The aim here is to find the biaxial strain in the (10-10) plane for which Ga2O3 (R-3c) has a band gap of 2.894 eV, to within 0.008 eV. Calculations were carried out with VASP 6.6.1 at the PBEsol level. Runs are available at -3.6, -2.4, -1.2 and 0 % and at no other settings.

Starting at 0 %, we obtain 2.669 eV. An undershoot at the very first run, which used the outermost setting, leaves a single direction open. Moving one step in that direction, to −1.2 %, gives 2.789 eV. A straight line through the last two runs reaches the target at about −2.2 %. The nearest available setting is −2.4 %, which gives 2.870 eV. The last step went in the right direction but not far enough, so the next run was made further on, at −3.6 %. It gives 2.908 eV. Neither −3.6 % nor −2.4 %, which are neighbours among the available settings, gives a result within the tolerance, although the target of 2.894 eV lies between the two. The closer is −3.6 %, at 2.908 eV. A straight-line estimate between the two results places the target at approximately −3.2 %.